At which share of Sc replaced by Sb does the density of Sc2GeTe2Se2 (I-4m2) reach 5.799 g/cm³, within 0.040 g/cm³? Calculations with PET-OMat-S in UPET answer this. Values are available at 0, 25, 50, 75 and 100 %. Other settings have no entries.

The first run, at 0 %, gives 5.077 g/cm³. At the end setting of the first run, the value was too low. So the search can only move one way. 25 % comes next, with a result of 5.251 g/cm³. The last step went the right way but not far enough. The next run is at 50 %, further on. It gives 5.413 g/cm³. The last step helped, but not enough. Next is 100 %. It gives 5.796 g/cm³. This is close enough to 5.799 g/cm³. The search is complete.